## Steering Si2GeSn (P3m1) towards a target volume per atom through the strain along [1-100] under uniaxial stress

The aim here is to find the strain along [1-100] under uniaxial stress at which Si2GeSn (P3m1) has a volume per atom of 24.030 Å³, give or take 0.020 Å³, using calculations with r2SCAN in the unnamed plane-wave code. The choice is limited, as the calculations can be carried out only at -2.25, -1.5, -0.75 and 0 %.

The first run, at 0 %, gives 24.096 Å³. At this point the value is too high. It is well established that stretching a crystal usually gives it more volume, so -1.5 % is the sensible next step. It gives 23.889 Å³. A linear estimate from the last two runs points to roughly -0.48 %, so the next run is at -0.75 %, the nearest available, giving 23.991 Å³. Neither -0.75 % nor 0 % will do, although the target of 24.030 Å³ sits between their results. These are neighbouring settings, so nothing in between is available. The best that can be offered is -0.75 %, at 23.991 Å³, while a linear estimate places the ideal setting near -0.47 %.